# Search among crystals of space group P1 for a given mean nearest-neighbour distance

Goal: find one of 10 crystals of space group P1 with a mean nearest-neighbour distance of 1.8139 Å, within 0.0300 Å. Candidates are calculated one by one with PBE in VASP.

The mean atomic mass is already known for each candidate:

| candidate | mean atomic mass (u) |
|---|---|
| AlGaIn8As4P6 | 75 |
| W2MoTeO12 | 49 |
| ZrVTeS7 | 49 |
| Si5C7 | 19 |
| Al3InB2N6 | 25 |
| AlGa3In2As5P | 73 |
| AlInP6O18 | 24 |
| MgMo2P2O10 | 29 |
| Mg3ZnSi4N8 | 23 |
| MgZn3Si2Ge2N8 | 33 |

The search relies on a rule for crystals of space group P1. From earlier results, those with a higher mean atomic mass mostly show a larger mean nearest-neighbour distance.

The search begins with ZrVTeS7, which gives 2.3170 Å. Too high. We pick a candidate with a lower mean atomic mass, Si5C7 (19 u). The result is 1.7324 Å. A linear estimate from the last two results gives a mean atomic mass of about 23 u. The closest remaining candidate is Mg3ZnSi4N8, at 23 u. The result is 1.8340 Å. This crystal meets the target of 1.8139 Å. The search ends here.